At which biaxial strain in its plane does the film height of InSnBiTe4 (single layer) reach 10.91 Å, within 0.02 Å? You answer this with LDA calculations in SIESTA. You can run the calculation only at -0.75, 0, +0.75 and +1.5 %.

You start at 0 % and obtain 10.86 Å.
Too low, and with only one point you cannot tell the direction. The next run, at +0.75 %, gives 10.77 Å.
A linear estimate from the last two runs points to about −0.42 %. You take the closest setting, −0.75 %, and get 10.95 Å.
No setting reaches the target of 10.91 Å. The neighbouring settings −0.75 % and 0 % give results on either side of it, but neither lies within the tolerance. The closer one is −0.75 %, with 10.95 Å. A straight line between the two results crosses the target at about −0.42 %.

The following table gathers the runs described above, in the order in which they ran.

| strain (%) | height (Å) |
|---|---|
| 0 | 10.86 |
| 0.75 | 10.77 |
| −0.75 | 10.95 |